Among 13 crystals of space group P1, I wanted to find one with a transverse speed of sound of 2.320 km/s, allowing 0.100 km/s. Rather than calculating all of them, I computed the transverse speed of sound with SevenNet-0 in SevenNet for one candidate after another. For each candidate I already have the mean nearest-neighbour distance from previous calculations, which the following table lists.

```
candidate      mean nearest-neighbour distance (Å)
Ga2CuAgTeSe3                                2.5021
AlGa3Te2Se2S2                               2.4057
Al3GaIn2N6                                  1.9549
Si3GeN4O2                                   1.6909
ZrSi2GeN4O2                                 1.7431
SiGeSn2O8                                   1.7728
Ge3Se4O2                                    2.0732
Al3In5O12                                   1.9791
Al2In4SbAs4P                                2.5251
Mg3Si2Ge2SnN8                               1.8920
Zn4Sn4Sb2AsP5                               2.4737
MgSi2Ge2Sn3N8                               1.8931
Hf3WO8                                      2.0806
```

Among crystals of space group P1, a larger mean nearest-neighbour distance has mostly gone together with a lower transverse speed of sound in earlier results, and I let this guide my choice.

1. For Al3In5O12, the first candidate, I obtain 3.239 km/s.
2. Too high. The next choice is therefore Hf3WO8, with a larger mean nearest-neighbour distance of 2.0806 Å. Its result is 2.573 km/s.
3. As the value is too high, I went on to AlGa3Te2Se2S2, whose mean nearest-neighbour distance of 2.4057 Å is larger. The calculation gives 1.728 km/s.

In all, I made three runs in this search. On the evidence of those runs and of the rule by which candidates were chosen, the crystal I was seeking should have a mean nearest-neighbour distance between 2.0806 Å and 2.4057 Å, but no candidate left untried lies in that interval. The closest value among my results was 2.573 km/s, obtained for Hf3WO8.